# Search over share of Se replaced by Te for a target lattice parameter a of ZnHgSeS (P3m1)

The target was a lattice parameter a of 4.1374 Å, within 0.0080 Å, for ZnHgSeS (P3m1), to be reached by choosing the share of Se replaced by Te. The calculations were done with PBE in GPAW. The calculations could be set up only at the following settings: 0, 25, 50, 75 and 100 %.

The starting point was 100 %, where the value came out as 4.3006 Å.
The value from the first run, made at the edge of the available settings, was too high. This left settings on one side only. 75 % came next and gave 4.2600 Å.
The step had been in the right direction but too short. A run at 50 %, further along, gave 4.2184 Å.
The straight line through the two latest points met the target at about 1 %. At 0 %, the nearest available setting, the result was 4.1359 Å.
The result matched the target of 4.1374 Å within the tolerance, and no further runs were made.